Screening elemental crystals for a target elastic constant C44

Using PET-OMat-S in UPET, we calculate the elastic constant C44 of one candidate after another from 13 elemental crystals until one comes within 7.0 GPa of 92.7 GPa.

Previous calculations provide the mean nearest-neighbour distance of each candidate, and the table below gathers them together.

| candidate | mean nearest-neighbour distance (Å) |
|---|---|
| Mg (bcc) | 3.0870 |
| K (bcc) | 4.5575 |
| Rh (fcc) | 2.7079 |
| Ca (fcc) | 3.9033 |
| Re (fcc) | 2.7748 |
| Bi (fcc) | 3.5330 |
| Na (bcc) | 3.6337 |
| S (Pm-3m) | 2.5829 |
| La (fcc) | 3.7283 |
| Ta (P6/mmm) | 2.7151 |
| Gd (hcp) | 3.5579 |
| Ni (hcp) | 2.4762 |
| Ni (Fd-3m) | 2.4222 |

For elemental crystals, previous results indicate that the elastic constant C44 is mostly lower where the mean nearest-neighbour distance is larger. The search makes use of this when choosing the next crystal. The first candidate is S, whose elastic constant C44 comes out as 18.2 GPa. As the result lies below the target, the next choice is Ni (Fd-3m), with a smaller mean nearest-neighbour distance of 2.4222 Å. It gives 94.2 GPa. Ni (Fd-3m) meets the target with 94.2 GPa, after two runs.